This section looks for the biaxial strain in the (001) plane at which the minimum direct gap of BaTiO3 (P4mm) is 2.557 eV, within 0.020 eV. All runs use r2SCAN in VASP. The accessible settings are limited to -1, 0, +1 and +2 %, and no intermediate values can be run.

At 0 %, the first run gives 2.666 eV. To find the direction, a second run is made at −1 %, because the first value is too high. The result is 2.783 eV.

From a linear estimate through the last two runs, the target lies near +0.9 %. The run at +1 %, the closest available, gives 2.555 eV. The search is complete, since this value is within the tolerance.